**Tuning the lattice parameter c of Li2WSnO6 (P4/m) by pressure**

The study seeks the pressure at which Li2WSnO6 (P4/m) has a lattice parameter c of 3.867 Å, within 0.003 Å. We run PBEsol in Quantum ESPRESSO 7.5 to find it. Runs are available at 0, 2.5, 5 and 10 GPa and at no other setting.

At 10 GPa, the first calculation yields 3.844 Å.
The value so far is too low. Since pressure usually shortens the lattice parameters, the search moves to 5 GPa, which gives 3.868 Å.
The value is close enough to the target, so the search concludes after two runs.